**Searching among crystals of two elements for a crystal with a prescribed shear modulus**

Which of 10 crystals of two elements has a shear modulus of 116 GPa, to within 3 GPa? To answer this, the shear modulus is calculated candidate by candidate with PET-OMat-S, using UPET 0.3.1.

The table below gives, for each candidate, the volume per atom obtained in earlier calculations.

| candidate | structure | volume per atom (Å³) |
|---|---|---|
| FeCo3 | Cu3Au type | 11.1 |
| Ta3Cu | Cu3Au type | 16.9 |
| Co5Os | R32 | 11.2 |
| Ge3C | P-6m2 | 18.1 |
| CuIr | R-3m | 13.4 |
| Zn6Mo | Fm-3m | 16.4 |
| Al7Pb | P4/mmm | 18.9 |
| In3Fe | P4_2/mnm | 21.2 |
| HfS2 | Pca2_1 | 19.9 |
| FePb2 | rutile | 24.3 |

Since earlier results for crystals of two elements show a lower shear modulus mostly accompanying a larger volume per atom, this relation serves as a guide in the search.

The calculation for Ge3C, the first candidate, yields 41 GPa. Because the last result is too low, we move to Co5Os, whose volume per atom of 11.2 Å³ is smaller. The calculation yields 117 GPa. With this value inside the tolerance, the crystal sought has been found, and the search ends after two runs.